**Finding the strain along [100] under uniaxial stress that gives ScNbO4 (Cmmm) a target effective hole mass**

The task is to find the strain along [100] under uniaxial stress that gives ScNbO4 (Cmmm) an effective hole mass of 2.759 mₑ, to within 0.010 mₑ. The runs use HLE16 in VASP. The geometries come from an earlier relaxation with PBEsol. Calculations are available only at the following settings: -1.6, -0.8, 0, +0.8 and +1.6 %.

Starting at 0 %, the run gives 2.720 mₑ. This is too low, and one run does not show which way to go. A second run at −1.6 % gives 2.620 mₑ. From the last two runs, a linear estimate gives about +0.62 %. The closest available setting, +0.8 %, yields 2.789 mₑ. Neither 0 % nor +0.8 % gives a result within the tolerance, although the target of 2.759 mₑ falls between them and no setting lies in between. Of the two, +0.8 % comes closer, with 2.789 mₑ. A straight line through both results meets the target at roughly +0.45 %.